## Search over biaxial strain in the (0001) plane for a given density of Zr2Hf2C3N (R-3m)

Task: set the biaxial strain in the (0001) plane so that the density of Zr2Hf2C3N (R-3m) is 10.053 g/cm³, within 0.030 g/cm³. Method: PBE. Program: CP2K 2026.2. Only the settings -2.4, -1.2, 0, +1.2 and +2.4 % can be computed.

Run 1 is at 0 %. It gives 9.698 g/cm³.

The value so far is too low. Since stretching a crystal usually lowers its density, the next setting is -1.2 %. It gives 9.875 g/cm³.

A linear estimate from the last two runs gives about -2.4 %. The run is made at -2.4 %, the nearest setting. Result: 10.056 g/cm³.

The result is close enough to the target. No further run is needed.

The runs are collected in the table below. The order is that of execution.

```
strain (%)	density (g/cm³)
0	9.698
-1.2	9.875
-2.4	10.056
```